# Choosing the pressure that gives SrHfSb6 (Cm) a target lattice parameter b

The task in this exercise is to find the pressure that brings the lattice parameter b of SrHfSb6 (Cm) to 8.358 Å, to within 0.010 Å, using PBE as implemented in VASP 6.6.1. Calculations are available only at the following settings: 0, 1.5, 3 and 6 GPa.

To start, we try 0 GPa, which gives 8.571 Å. The value so far is too high. Because pressure usually shortens the lattice parameters, the next setting should lie on the side this indicates, so we try 1.5 GPa. It gives 8.488 Å. The linear estimate from the last two runs is about 3.8 GPa. Taking the nearest setting, 3 GPa, we find 8.431 Å. Drawing a straight line through the last two points gives an estimate of about 4.9 GPa. We run the nearest setting, 6 GPa, and get 8.353 Å. So 6 GPa is the answer, giving 8.353 Å.